The aim here is to identify, among 12 crystals of space group P2_1 that contain oxygen, a crystal whose mean nearest-neighbour distance equals 2.045 Å within 0.010 Å. Candidates are calculated one after another with SevenNet-l3i5 in SevenNet. For each candidate, the mean atomic mass is already available and is listed below.

```
candidate	mean atomic mass (u)
HfNbNO3	55.6
AlPO4	20.3
SiGeN2O	28.9
SiGeO4	27.5
YTaO4	55.6
HfTiO4	48.4
ScNbO4	33.6
ZrSiO4	30.6
TiSiN2O	24.0
WMoO6	47.0
HfSi2SnO8	40.1
ZrTiO4	33.8
```

Previous results for crystals of space group P2_1 that contain oxygen indicate that the mean nearest-neighbour distance is mostly larger where the mean atomic mass is higher. This relation informs the selection.

ScNbO4 is calculated first and gives 2.032 Å. This result is too low, so a crystal with a higher mean atomic mass is taken next: ZrTiO4, with a mean atomic mass of 33.8 u. It gives 2.002 Å. For ZrTiO4, the value departs from the target rather than approaching it. This shows that the mean atomic mass is not all that matters, and further candidates are considered. Being too low, this value points to a crystal with a higher mean atomic mass. HfSi2SnO8, with 40.1 u, is calculated next and gives 1.686 Å. The outcome for HfSi2SnO8 runs against the guiding tendency and takes the value further from the target. The mean atomic mass is therefore an imperfect guide, and the search goes on. Since the value falls short of the target, the next candidate should have a higher mean atomic mass. The choice falls on YTaO4 (55.6 u), which gives 2.047 Å. The result matches the target of 2.045 Å, so this crystal is the one sought.